Suppose we need MoTe2 (P6_3/mmc) with an effective hole mass of 1.24 mₑ, within 0.01 mₑ. Which strain along [1-100] under uniaxial stress achieves this? Calculations with r2SCAN+rVV10 in the unnamed code will tell. Calculations are available only at the following settings: 0, +1.2, +2.4 and +3.6 %.

To start, we try +1.2 %, which gives 1.30 mₑ. This is too high. With one point we cannot tell which way to go, so a second run is made at 0 %. It gives 1.35 mₑ. Fitting a straight line to the last two results puts the target at roughly +2.6 %. Running at +2.4 %, the nearest setting, gives 1.24 mₑ. Since this result is within the tolerance of the target, no further run is needed.